The task is to find the biaxial strain in the (001) plane at which CoNiPt (Imm2) has a Fermi velocity of 3.005 ×10⁵ m/s, to within 0.008 ×10⁵ m/s. The calculations use PBEsol in VASP 6.6.1. A relaxation with PBE preceded these calculations and provided the crystal structures. Only the following settings are available for runs: -2, -1, 0, +1 and +2 %.

The first run, at 0 %, gives 3.094 ×10⁵ m/s. This is too high, and one run cannot tell us which way to go. A second run at −2 % gives 3.152 ×10⁵ m/s. A straight line through the last two runs reaches the target at about +3.1 %. The nearest available setting is +2 %, which gives 3.002 ×10⁵ m/s. That is within the tolerance, and the search is complete.